At what pressure does the lattice parameter a of CdPbTeS (P4/mmm) come to 4.3774 Å within 0.0030 Å? I determined this with PBE calculations in GPAW 26.7.0. The available runs cover 0, 0.5, 1 and 2 GPa and nothing in between.

At 0 GPa the result is 4.4102 Å.

At this point the value was too high, and it is known that pressure usually shortens the lattice parameters. Following that, I tried 0.5 GPa, which gave 4.3922 Å.

By a linear estimate from the last two runs, the target lies near 0.91 GPa. I run the closest available setting, 1 GPa, and get 4.3753 Å.

That is within the tolerance, so I ended the search here after three runs.

The table below gives every run, in the order in which I ran them.

```
pressure (GPa)   a (Å)
0               4.4102
0.5             4.3922
1               4.3753
```